I looked for the biaxial strain in the (0001) plane at which the volume per atom of Al3InO6 (R3) reaches 9.41 Å³, within 0.03 Å³, by calculating it with PBEsol in VASP. Only -1.2, 0, +1.2 and +2.4 % can be used as settings.

Starting at +1.2 %, I obtain 9.63 Å³.

At this point the result was too high. It is known that stretching a crystal usually gives it more volume, so the next run used -1.2 % and gave 9.32 Å³.

Drawing a straight line through the two most recent results puts the target at roughly -0.5 %. The nearest setting I can use is 0 %. It gives 9.48 Å³.

Since the target of 9.41 Å³ lies between the results of the adjacent settings -1.2 % and 0 %, and neither is within the tolerance, the search stops here without a match. I take 0 % as the closest setting (9.48 Å³). A linear estimate puts the target at about -0.5 %.